**Selecting a crystal with a target interlayer binding energy from sheets that contain selenium**

From 10 sheets that contain selenium, a crystal with an interlayer binding energy of 0.35 J/m², within 0.01 J/m², was sought. Each candidate was calculated individually with SevenNet-l3i5+D3(BJ) in SevenNet 0.13.0. Values of the layer spacing from earlier calculations are given for all candidates in the table that follows.

| candidate | form | layer spacing (Å) |
|---|---|---|
| MoSe2 | parallel, Se over Se | 6.70 |
| Sb2Te2Se | turned 180°, Se over Te | 11.13 |
| HfSe2 | parallel, Se over Se | 6.75 |
| GeSeS | parallel, Se over Se | 5.68 |
| Bi2TeSe2 | turned 180°, Se over Se | 10.96 |
| BiSbSe3 | turned 180°, Se over Bi | 9.60 |
| BiSbTe2Se | turned 180°, Te over Sb | 10.15 |
| Bi2Se3 | turned 180°, Se over Se | 10.67 |
| Sb2TeSe2 | turned 180°, Se over Sb | 9.73 |
| MoTeSe | parallel, Se over Te | 6.90 |

For sheets that contain selenium, previous results indicated that a larger layer spacing was mostly accompanied by a lower interlayer binding energy. This trend was used to choose the next candidate.

The initial candidate, HfSe2, gave an interlayer binding energy of 0.26 J/m².

The result was too low, so a crystal with a smaller layer spacing was chosen next: GeSeS, with a layer spacing of 5.68 Å. It gave 0.35 J/m².

This matched the target of 0.35 J/m² within the tolerance, so this crystal was the one being looked for.